Question: which of 8 crystals of space group R-3m has a band gap of 2.56 eV, within 0.10 eV? The band gap is calculated with HSE06+D3(BJ) in VASP 6.6.1, one candidate at a time. The crystal structures come from an earlier relaxation with r2SCAN+D3(BJ).

For every candidate, the mean atomic mass is already known. It is listed below.

```
candidate  mean atomic mass (u)
Bi3Se4                    134.7
BTe                        69.2
HfSe2                     112.1
BS                         21.4
BeTe                       68.3
Bi2Se3                    131.0
HfS2                       80.9
HfTe2                     144.6
```

For crystals of space group R-3m, earlier results indicate that the band gap is mostly smaller where the mean atomic mass is higher. The search uses this to decide which candidate to try. The search starts with BTe. The result is 2.11 eV. Below the target. A lower mean atomic mass is needed, so BeTe comes next, with 68.3 u. Its result is 2.54 eV. This is the crystal searched for. The search ends.